Search over biaxial strain in the (001) plane for a specified strain normal to the plane of ZrAl3 (I4/mmm)

This memo sets out a search for the biaxial strain in the (001) plane giving ZrAl3 (I4/mmm) a strain normal to the plane of −0.832 % within 0.090 %, using r2SCAN calculations in the unnamed plane-wave code. Only the settings -2, -1, +1 and +2 % are available for calculation.

At −1 % the result is 0.422 %. Because a crystal that is stretched in a plane usually gets thinner across it, a value that is too high points towards +2 %. That setting is run next and yields −0.877 %. The result is within tolerance of the target of −0.832 %, and the search closes here.